This search goes through 11 single layers that contain sulfur until one reaches a minimum direct gap of 1.5 eV within 0.1 eV. Calculations use optB88-vdW in CP2K, one candidate at a time. The table lists the mean nearest-neighbour distance of each candidate, taken from earlier calculations.

| candidate | mean nearest-neighbour distance (Å) |
|---|---|
| W2SeS3 | 2.442 |
| WTeS | 2.551 |
| ZrHfSe2S2 | 2.597 |
| WMoS4 | 2.418 |
| WS2 | 2.426 |
| MoSeS | 2.484 |
| SnSeS | 2.683 |
| Sb2S3 | 2.760 |
| BiSb3S6 | 2.680 |
| PtS2 | 2.411 |
| Sb2As2Te5S | 2.838 |

For single layers that contain sulfur, earlier results link a larger mean nearest-neighbour distance to a smaller minimum direct gap in most cases. This trend guides which candidate is tried next. First, Sb2S3 is calculated, giving a minimum direct gap of 1.1 eV. The value falls short. ZrHfSe2S2, with a smaller mean nearest-neighbour distance of 2.597 Å, is tried next and gives 0.8 eV. The result for ZrHfSe2S2 moved away from the target, against the rule of thumb, so the mean nearest-neighbour distance is not all that counts. Since the value is too low, we choose PtS2, whose mean nearest-neighbour distance is smaller at 2.411 Å. The result is 1.9 eV. The last two results, on a straight line, reach the target at a mean nearest-neighbour distance of about 2.479 Å. We take MoSeS (2.484 Å), the nearest remaining, and get 1.5 eV. The search therefore ends here, with this crystal as the one sought.